### Search for a target mean nearest-neighbour distance among crystals of space group Pm-3m that contain oxygen

Out of 10 crystals of space group Pm-3m that contain oxygen, the search looks for one with a mean nearest-neighbour distance of 2.618 Å ± 0.020 Å. Each candidate is calculated in turn with SevenNet-l3i5 in SevenNet. The mean atomic mass of each candidate is already known and is listed below.

| candidate | mean atomic mass (u) |
|---|---|
| La3GaO | 100.5 |
| ZnCd3O4 | 58.3 |
| La3SnO | 110.3 |
| Ca3GeO | 41.8 |
| MgFe3O4 | 32.0 |
| SiPb3O | 133.1 |
| Sr3SnO | 79.5 |
| Ca3SnO | 51.0 |
| ZnSn3O4 | 60.7 |
| Mg3SnO | 41.5 |

In earlier results for crystals of space group Pm-3m that contain oxygen, the mean nearest-neighbour distance was mostly larger when the mean atomic mass was higher. This tendency is used to select among the candidates.

1. The first candidate is La3SnO, with a mean nearest-neighbour distance of 2.744 Å.
2. As the result exceeds the target, the next candidate should have a lower mean atomic mass. La3GaO, with 100.5 u, yields 2.733 Å.
3. The value is above the target. Next comes a crystal with a lower mean atomic mass: Sr3SnO, at 79.5 u. Its result is 2.806 Å.
4. Sr3SnO moved the result away from the target, showing that the mean atomic mass is not all that matters. To bring the result down, a crystal with a lower mean atomic mass is chosen, namely Ca3SnO at 51.0 u, and it yields 2.626 Å.

The search therefore ends with this crystal, having required four runs in total.